This entry finds the strain along [010] under uniaxial stress at which the density of TaMo5 (P2/m) reaches 11.944 g/cm³, within 0.010 g/cm³. Calculations with LDA in GPAW supply each value. Only the settings -1.5, 0, +1.5 and +3 % are available for this search.

The search begins at +3 %, which yields 11.806 g/cm³. So far the result is too low, and stretching a crystal usually lowers its density. The next run therefore uses +1.5 % and yields 11.877 g/cm³. By a linear estimate from the last two runs, the target lies at about +0.1 %. At the nearest setting, 0 %, the result is 11.940 g/cm³. This lies within the tolerance, so the search stops here.